# Selecting from crystals that contain titanium by elastic constant C11

We calculate the elastic constant C11 of 12 crystals that contain titanium one after another, with r2SCAN in the unnamed code, until one lands within 10 GPa of 150 GPa.

From earlier calculations, the candidates have the following formation energies:

| candidate | structure | formation energy (eV/atom) |
|---|---|---|
| TiV2MoN4 | P3m1 | −1.157 |
| CdTiO3 | R3c | −2.520 |
| SrTiO3 | I4/mcm | −3.459 |
| TiAl2Rh | P4/mmm | −0.687 |
| Ti3Ag | Cu3Au type | 0.117 |
| Ti3AlC | Pm-3m | −0.699 |
| CaMgTi2P4 | P4/mmm | −0.858 |
| ZrTiN2 | P4/mmm | −1.869 |
| TiTaAlMo | P4mm | −0.312 |
| TiCo2Si2 | I4/mmm | −0.559 |
| TiAlIr | I4mm | −0.803 |
| TiAlAg2 | P4mm | −0.146 |

The choice follows a trend seen in earlier results for crystals that contain titanium. Those with a higher formation energy mostly have a lower elastic constant C11. The search begins with SrTiO3, whose elastic constant C11 is 334 GPa. That is too high, so the next candidate has a higher formation energy: ZrTiN2, at −1.869 eV/atom. It gives 493 GPa. The rule of thumb fails for ZrTiN2, whose result lies further from the target. Other factors than the formation energy matter too. Since the value is too high, we choose Ti3Ag, whose formation energy is higher at 0.117 eV/atom. Its result is 155 GPa. This is the crystal sought. The search takes three runs in all.